Using Quantum ESPRESSO with PBE+D3(BJ), we search for the pressure that brings the mean nearest-neighbour distance of In2TeSe (R3m) to 2.7088 Å within 0.0050 Å. Calculations are available only at 0, 2, 4 and 8 GPa.

A first calculation at 0 GPa returns 2.7532 Å. 2 GPa is chosen next because the value is too high and pressure usually brings the atoms closer together. This run gives 2.7233 Å. The result moved toward the target without reaching it. A run further on, at 4 GPa, returns 2.6986 Å. No available setting meets the tolerance. The target 2.7088 Å falls between the results for 2 GPa and 4 GPa, of which 4 GPa comes closest at 2.6986 Å, and a straight line between them reaches the target near 3.2 GPa.